## How the biaxial strain in the (001) plane can be chosen to give Mg2ZnO3 (I4/mmm) a set strain normal to the plane

The question for Mg2ZnO3 (I4/mmm) is this: at which biaxial strain in the (001) plane does its strain normal to the plane come to 0.79 %, within 0.10 %? Calculations with SevenNet-0 in SevenNet 0.13.0 will tell us. We should keep in mind that runs are possible only at -1.6, -0.8, +0.8 and +1.6 %.

Our first run is made at -1.6 % and returns 1.52 %. So far the result is too high. Physics tells us that a crystal that is stretched in a plane usually gets thinner across it, and following that hint we move to -0.8 %, where the value comes out at 0.73 %. Since this is within the tolerance of the target, the search ends at this point. By interpolation between the runs, we can place the exact value of 0.79 % at roughly -0.861 %.